The goal is a minimum direct gap of 0.483 eV for NaSrIn3P4 (P-43m), with a tolerance of 0.010 eV. We vary the biaxial strain in the (001) plane and calculate each case with r2SCAN in the unnamed code. Runs can only be made at 0, +1, +2 and +3 %.

The first run, at 0 %, gives 0.638 eV. The first setting tried was the outermost one available. The value it produced was too high. Only one direction is left open. The next run uses +2 % and returns 0.478 eV. This is within the tolerance of the target, so the search ends after two runs. For exactly 0.483 eV, interpolation between the runs suggests a setting of about +1.94 %.